# Finding the biaxial strain in the (001) plane that gives Si4Ge4PbC (Imm2) a target density

At which biaxial strain in the (001) plane does the density of Si4Ge4PbC (Imm2) come to 4.896 g/cm³, within 0.010 g/cm³? We answer this with calculations using PET-MAD-S 1.6 in UPET 0.3.1. We restrict the calculations to the settings 0, +1, +2 and +3 %, since the setup admits no others.

We begin with a run at 0 %. It gives 5.018 g/cm³. The current value is too high. Since stretching a crystal usually lowers its density, the search moves to +1 %, which gives 4.965 g/cm³. A linear estimate from the last two runs places the target near +2.3 %. We run at +2 %, the closest setting available, and obtain 4.915 g/cm³. The value moves toward the target but falls short, so we go further, to +3 %, and obtain 4.865 g/cm³. No setting meets the tolerance. The results for +2 % and +3 %, which are neighbours, bracket the target of 4.896 g/cm³. We report +2 %, with 4.915 g/cm³, as the closest, and linear interpolation places the target near +2.4 %.

We collect every run from the steps above in the following table, in the order of execution.

```
strain (%)  density (g/cm³)
0                     5.018
1                     4.965
2                     4.915
3                     4.865
```